Calculations with GFN1-xTB, run in tblite, are used to find the biaxial strain in the (001) plane at which Ti2N (I4_1/amd) has a volume per atom of 12.42 Å³ to within 0.02 Å³. The choice of setting is confined to -3, -1.5, 0, +1.5 and +3 %.

At -3 %, the first result is 11.95 Å³. -1.5 % is chosen next because the value is too low and stretching a crystal usually gives it more volume. It gives 12.10 Å³.

From the last two runs, a linear estimate places the target at roughly +1.7 %. The run at +1.5 %, the nearest setting, yields 12.33 Å³. A straight line through the last two runs reaches the target at about +2.7 %. The nearest available setting is +3 %, which gives 12.42 Å³. That meets the target of 12.42 Å³ within the tolerance, and the search stops after four runs.